## Si4SnC5 (R3m): adjusting biaxial strain in the (10-10) plane to reach a given volume per atom

This entry determines, by GFN1-xTB calculations in tblite 0.8.0, the biaxial strain in the (10-10) plane at which Si4SnC5 (R3m) attains a volume per atom of 11.78 Å³ within 0.03 Å³. For this question I am restricted to runs at -1.5, -0.75, 0, +0.75 and +1.5 %.

The run at 0 % comes first and gives 11.65 Å³.

The value so far is too low. Since stretching a crystal usually gives it more volume, I move to +0.75 %, which gives 11.78 Å³.

This meets the target of 11.78 Å³ within the tolerance, so no further run is needed.